Among 11 silicon-doped crystals that contain arsenic, we look for one with a substitution energy of -1.008 eV within 0.100 eV, calculating the substitution energy with PBEsol in VASP 6.6.1 for one candidate at a time.

Earlier calculations give the change in volume per atom of each candidate, as the following table lists.

| candidate | crystal structure | defect | change in volume (%) |
|---|---|---|---|
| Ga2InAs3 | Imm2 | Si-doped, cell of 30 atoms | -0.4 |
| In3SbAsP | Pm | Si-doped, cell of 24 atoms | -0.6 |
| Ti4As3 | I-43d | Si-doped, cell of 28 atoms | -0.3 |
| TaCd2SbAs4 | Pmm2 | Si-doped, cell of 32 atoms | -0.8 |
| Pd2As | P-62m | Si-doped, cell of 27 atoms | -0.9 |
| Cu3AsS4 | P-43m | Si-doped, cell of 32 atoms | -1.1 |
| Al4As3P | R3m | Si-doped, +3% biaxial strain in the (0001) plane, cell of 32 atoms | -0.9 |
| Al4Ga2As5P | Cm | Si-doped, cell of 36 atoms | 0.0 |
| AlGa2As2P | I-4m2 | Si-doped, cell of 30 atoms | -0.3 |
| Al6SbAsP4 | Cm | Si-doped, cell of 36 atoms | 0.5 |
| GaInSbAs | R3m | Si-doped, cell of 28 atoms | 0.4 |

Among silicon-doped crystals that contain arsenic, a larger change in volume per atom mostly goes with a higher substitution energy, according to earlier results. The search uses this to pick the next candidate. The search starts at Si-doped Al6SbAsP4, whose substitution energy is 2.015 eV. This is too high, so we turn to a crystal with a smaller change in volume per atom: Si-doped TaCd2SbAs4, with -0.8 %, which gives 0.522 eV. To bring the result down, we take a crystal with a smaller change in volume per atom, namely Si-doped Cu3AsS4 at -1.1 %. Its result is -1.821 eV. To bring the result up, we take a crystal with a larger change in volume per atom, namely Si-doped Pd2As at -0.9 %. Its result is -1.050 eV. The result matches the target within the tolerance, which identifies this crystal as the one sought.